The density of states near the Fermi level of crystals of space group P-6m2: picking a crystal that meets a target

Our goal is a crystal with a density of states near the Fermi level of 0.80 states/eV per atom, allowing 0.03 states/eV per atom either way. There are 9 crystals of space group P-6m2 to choose from, and each calculation, done with RPBE in GPAW, covers one of them. All crystal structures were first relaxed with PBEsol, and the calculations were then done on those structures. To guide the choice, we use the mean atomic mass, which is known for all candidates:

```json
[
  {"candidate": "HfWN2", "mean atomic mass (u)": 97.59},
  {"candidate": "BaPtSb", "mean atomic mass (u)": 151.39},
  {"candidate": "Sc2AlP3", "mean atomic mass (u)": 34.97},
  {"candidate": "Na6CS", "mean atomic mass (u)": 22.75},
  {"candidate": "BaPtSn", "mean atomic mass (u)": 150.37},
  {"candidate": "BaPtPb", "mean atomic mass (u)": 179.87},
  {"candidate": "BaAlPt", "mean atomic mass (u)": 119.80},
  {"candidate": "Li6BiN", "mean atomic mass (u)": 33.08},
  {"candidate": "BaInPt", "mean atomic mass (u)": 149.08}
]
```

For crystals of space group P-6m2, earlier results show the mean atomic mass and the density of states near the Fermi level mostly rising together, so a higher mean atomic mass suggests a higher density of states near the Fermi level. That guides our choice.

Our first calculation is for BaInPt, and it gives a density of states near the Fermi level of 0.75 states/eV per atom. Being below the target, the result points to a higher mean atomic mass. For BaPtSn (mean atomic mass 150.37 u), the calculation gave 0.82 states/eV per atom. This crystal meets the target, and we have found it after two runs.